We want to find, among 16 crystals of two elements, one with a density of 3.012 g/cm³ give or take 0.600 g/cm³. Each candidate is calculated in turn using VASP with PBE.

For every candidate the mean atomic mass is known in advance, as shown here.

```
candidate    structure  mean atomic mass (u)
OsSb2             Pnnm                   145
LuPt3       Cu3Au type                   190
RuO2            rutile                    44
TiAu         CsCl type                   122
CaPb3       Cu3Au type                   165
MgAl         CsCl type                    26
In2Bi      cubic Laves                   146
SiGe2             Imm2                    58
LuMg3       Cu3Au type                    62
Li3P          P6_3/mmc                    13
TiCl2         fluorite                    40
GaRu         CsCl type                    85
CrRe2            P-3m1                   141
TiPd5            F-43m                    97
LaRu2      cubic Laves                   114
Al4Ni             R-3m                    33
```

The search draws on a trend seen in earlier results for crystals of two elements: a higher mean atomic mass mostly comes with a higher density.

For CaPb3, the first candidate, we get 8.970 g/cm³. The result is above the target. Next is TiPd5, whose mean atomic mass is lower at 97 u, and it comes out at 9.970 g/cm³. With TiPd5, the result moved away from the target. The mean atomic mass is a useful guide here, but not a complete one. We need to come down, so we try Li3P, whose mean atomic mass of 13 u is lower. The calculation gives 1.474 g/cm³. Going by a straight line through the last two points, the target should sit at a mean atomic mass of about 28 u. The best match still available is MgAl, with 26 u. Its result is 2.193 g/cm³. Drawing a straight line through the two latest results, we expect the target near a mean atomic mass of 41 u. The closest remaining candidate is TiCl2 (40 u), which gives 3.219 g/cm³. This is the crystal we were looking for, and the search ends here.